**Target volume per atom in crystals of space group R3m: candidate search**

Among 14 crystals of space group R3m, one with a volume per atom of 14.6 Å³ ± 0.7 Å³ is sought. Each candidate is calculated in turn, using SevenNet-l3i5 in SevenNet.

Known mean atomic mass for all candidates:

| candidate | mean atomic mass (u) |
|---|---|
| Cd2Sn2C3 | 71 |
| Hf4VCN4 | 83 |
| BaSr2Zr2Nb2O12 | 46 |
| ZnAlAuO4 | 50 |
| GaInSbP | 84 |
| Si7SnC8 | 26 |
| YSc2GaN4 | 38 |
| Zn3Cd2Se2S3 | 68 |
| In5Sb4As | 114 |
| ZnSiAsP | 50 |
| Nb2Co7WMo3 | 82 |
| CaMg2HgTe4 | 100 |
| ZnGeAs2 | 72 |
| ZrMoSiC | 57 |

For crystals of space group R3m, earlier results indicate that mean atomic masses and volumes per atom mostly rise together. Candidates are chosen accordingly. First candidate: In5Sb4As. Its volume per atom is 35.2 Å³. Too high. Next is ZnAlAuO4, with the lower mean atomic mass of 50 u, giving 11.7 Å³. The last two results, joined by a straight line, place the target near a mean atomic mass of 58 u. ZrMoSiC, with 57 u, is closest of those left. Result: 14.5 Å³. This is the crystal that was sought. The search ends.